Looking through crystals of space group R-3m for a given elastic constant C11

Among 10 crystals of space group R-3m, which one reaches an elastic constant C11 of 444.90 GPa, to within 10.00 GPa? Candidates are calculated one by one with PET-MAD-S 1.6 in UPET.

Earlier calculations already give the mean nearest-neighbour distance for every candidate. These values are collected in the following table.

| candidate | mean nearest-neighbour distance (Å) |
|---|---|
| Sc2Nb2CN3 | 2.2094 |
| Ti2Ta3V2C7 | 2.1605 |
| RbLuF4 | 2.2840 |
| KLuF4 | 2.2625 |
| BaSrF4 | 2.5392 |
| K4PdPt | 3.2709 |
| AlPd3Pb2 | 2.7494 |
| Hf8C5 | 2.2668 |
| Ta2Nb3P5 | 2.4880 |
| CsLuF4 | 2.3159 |

For crystals of space group R-3m, earlier results suggest that a larger mean nearest-neighbour distance mostly goes with a lower elastic constant C11, and the choice of candidates follows this.

First candidate: BaSrF4, with an elastic constant C11 of 104.93 GPa. Since the value is too low, a smaller mean nearest-neighbour distance is needed. Ti2Ta3V2C7 has 2.1605 Å and gives 442.17 GPa. With this, the crystal that meets the target of 444.90 GPa is found, and the search ends.